**Search among films with (110) faces for a target minimum direct gap**

Runs with r2SCAN in the unnamed code are used to find a crystal with a minimum direct gap of 3.38 eV, within 0.10 eV. There are 15 films with (110) faces to choose from, and they are calculated one at a time.

Previous calculations provide the mean nearest-neighbour distance of all candidates. The table below lists them.

\begin{tabular}{lrrr}
\hline
candidate & crystal structure & film & mean nearest-neighbour distance (Å) \\
\hline
MgZnTe2(110) & I-42d & 6.7 Å & 2.632 \\
GaN(110) & zinc blende & 4.9 Å & 1.871 \\
AlGaInP3(110) & C222\_1 & 5.3 Å & 2.364 \\
ZrCoBi(110) & half-Heusler & 4.4 Å & 2.405 \\
Sr2SnO4(110) & Cmce & 5.2 Å & 2.121 \\
Na3Bi(110) & Fm-3m & 16.1 Å & 3.177 \\
GaP(110) & zinc blende & 9.6 Å & 2.337 \\
ThSiO4(110) & I4\_1/amd & 12.6 Å & 1.755 \\
NbN(110) & I4\_1md & 9.3 Å & 2.149 \\
Mg2Ge(110) & antifluorite & 9.0 Å & 2.712 \\
GaSb(110) & zinc blende & 17.1 Å & 2.645 \\
TlBi(110) & zinc blende & 4.8 Å & 2.958 \\
InAs(110) & zinc blende & 15.1 Å & 2.631 \\
HfO2(110) & P4\_2/mnm & 10.4 Å & 2.017 \\
GaAlAs2(110) & I-42d & 6.0 Å & 2.436 \\
\hline
\end{tabular}

The choice of candidates is guided by earlier results. For films with (110) faces, those with a larger mean nearest-neighbour distance mostly have a smaller minimum direct gap. A first calculation for AlGaInP3(110) yields a minimum direct gap of 1.30 eV. The value is below the target. The next candidate should have a smaller mean nearest-neighbour distance. ThSiO4(110) has 1.755 Å, and it gives 4.79 eV. A linear estimate gives about 2.001 Å for the mean nearest-neighbour distance. Among the remaining crystals, HfO2(110) at 2.017 Å is nearest. It gives 3.42 eV. The tolerance is met. The search ends after three runs.